Our aim was to identify, among 9 crystals that contain silicon, a crystal with a longitudinal speed of sound of 6.0 km/s to within 0.2 km/s. Each candidate's longitudinal speed of sound was calculated in turn with MACE-MPA-0 in MACE. The following table lists the candidates together with their mean atomic mass, known in advance.

| candidate | mean atomic mass (u) |
|---|---|
| Ti3Co3Si2Ge (P-62m) | 50 |
| Si3SnC4 (P-43m) | 31 |
| CoNiPd2Si4 (Pm) | 55 |
| Si3Ge3N8 (R3) | 30 |
| Ca2SiGeO6 (Fm-3m) | 28 |
| WSiSn (Cmcm) | 110 |
| LaGdSi4 (I-4m2) | 68 |
| Si3P4 (P-43m) | 30 |
| Si5Ge2Sn2C (Cm) | 54 |

Within crystals that contain silicon, earlier results show the mean atomic mass and the longitudinal speed of sound moving in opposite directions for the most part, with a higher mean atomic mass mostly meaning a lower longitudinal speed of sound, and this informed the order of the search.

1. Our starting point was Si3Ge3N8, for which the calculation gave 9.0 km/s.
2. This is too high, so we turned next to a crystal with a higher mean atomic mass, namely LaGdSi4, whose mean atomic mass is 68 u. It gave 5.1 km/s.
3. Following a straight line through the previous two results, we looked for a mean atomic mass near 59 u. The best match left was CoNiPd2Si4, with 55 u, and it gave 6.0 km/s.

With this result the sought crystal had been found, and no further candidates were examined.